**Searching crystals that contain nitrogen for a chosen density**

Which of 13 crystals that contain nitrogen has a density of 6.2 g/cm³, within 0.4 g/cm³? We calculate the density of one candidate at a time with r2SCAN in VASP. The mean atomic mass of every candidate is already known, as the table below lists.

```
candidate        mean atomic mass (u)
Mg3GaN (Pm-3m)                     31
HfTa5N6 (P-62m)                    97
Hf4CN3 (C2/m)                      96
YScIn2N4 (R-3m)                    52
Al3In2BN6 (Cm)                     34
Ta7NbC2N2 (Pm)                    118
NbV2CN2 (Amm2)                     39
V5MoN6 (P-6m2)                     36
Zr3HfN4 (Cmmm)                     64
In2AsN (Cm)                        80
Nb4AsN3 (C2)                       61
MgZn3C4N8 (C2)                     24
Ga6As5N (P31m)                     67
```

Earlier results for crystals that contain nitrogen show that those with a higher mean atomic mass mostly have a higher density as well. This trend guides the choice of candidates. The search starts with Zr3HfN4. Its density is 8.8 g/cm³. Since the value lies above the target, we choose NbV2CN2 for its lower mean atomic mass, 39 u. Its result is 6.5 g/cm³. This crystal fits the target, and the search finishes after two runs.